### Finding the share of Sc replaced by Al that gives YSc5N6 (C2/m) a chosen band gap

Problem: find the share of Sc replaced by Al for which the calculated band gap of YSc5N6 (C2/m) lies within 0.10 eV of 1.40 eV. Method: PBE, in VASP 6.6.1. Only the following settings are available for runs: 0, 20, 60, 80 and 100 %.

A first calculation at 60 % yields 1.04 eV. This is too low, and one run cannot tell us which way to go. A second run at 80 % gives 1.39 eV. Since this is within the tolerance, the search is finished after two runs.